**Search for the pressure that sets the elastic constant C11 of LiGa2Ir (Heusler)**

We determine, with PET-OMAD-S calculations in UPET, the pressure that brings the elastic constant C11 of LiGa2Ir (Heusler) to 149.6 GPa within 3.0 GPa. Calculations are available only at 0, 3, 6, 9 and 12 GPa.

The first run, at 12 GPa, gives 194.5 GPa. With the extreme setting already giving too high a value, only settings in one direction are left to test. Next is 6 GPa, with a result of 166.1 GPa. A straight line through the two latest runs meets the target at roughly 2.5 GPa. The next run is therefore at 3 GPa, the nearest available setting, giving 151.7 GPa. The result lies within the tolerance, so the search stops here.